We seek the strain along [010] under uniaxial stress at which Pb8Te7Se (C2/m) has a volume per atom of 34.66 Å³, within 0.02 Å³. The calculations use PBE in VASP 6.6.1. Only the following settings can be computed: -1.6, -0.8, 0, +0.8 and +1.6 %.

The first run is at +1.6 %. It gives 34.93 Å³.

The value so far is too high. We know that stretching a crystal usually gives it more volume. The next setting is therefore +0.8 %. It gives 34.82 Å³.

From the last two runs, a straight line gives about −0.36 %. We take 0 %, the nearest setting. It returns 34.72 Å³.

The linear estimate from the last two runs is about −0.48 %. We run the nearest setting, −0.8 %. The result is 34.61 Å³.

The target 34.66 Å³ lies between the results for −0.8 % and 0 %. No setting exists between these two. Neither result is within the tolerance. The best available is −0.8 %, giving 34.61 Å³. A line through both results meets the target at roughly −0.44 %.